**Matching a prescribed band gap within a set of crystals of space group R-3m**

Which of 11 crystals of space group R-3m has a band gap of 0.240 eV, within 0.040 eV, is settled here by calculating the candidates one after another with PW91 in GPAW. All calculations start from structures relaxed earlier with PBE. The following table gives the known mean atomic mass of every candidate.

\begin{tabular}{lr}
\hline
candidate & mean atomic mass (u) \\
\hline
Li2TaCo3O8 & 35.7 \\
InCuO2 & 52.6 \\
Li2MgMn3O8 & 23.6 \\
B6As & 20.0 \\
Cd2PCl & 72.8 \\
CaGa2As2 & 65.9 \\
FeMo3 & 85.9 \\
Li2VCo3O8 & 26.4 \\
NaCoO2 & 28.5 \\
Li2NiAg4Pt & 87.4 \\
Li2NbCo3O8 & 29.4 \\
\hline
\end{tabular}

For crystals of space group R-3m, earlier results indicate that a higher mean atomic mass usually comes with a smaller band gap. The search uses this as a guide.

1. With B6As as the first candidate, the result is 2.677 eV.
2. Since the value is too high, a crystal with a higher mean atomic mass is chosen next. This is Li2NiAg4Pt, with 87.4 u, and it gives 0.000 eV.
3. A straight line through the last two results puts the target at a mean atomic mass of about 81.4 u. Of the candidates left, FeMo3 comes nearest at 85.9 u, and it gives 0.000 eV.
4. The result is too low, so the next candidate should have a lower mean atomic mass: CaGa2As2, at 65.9 u, which gives 0.000 eV.
5. To bring the value up, the next candidate is InCuO2, whose mean atomic mass is lower at 52.6 u. The result is 0.260 eV.

This crystal is therefore the one that was sought.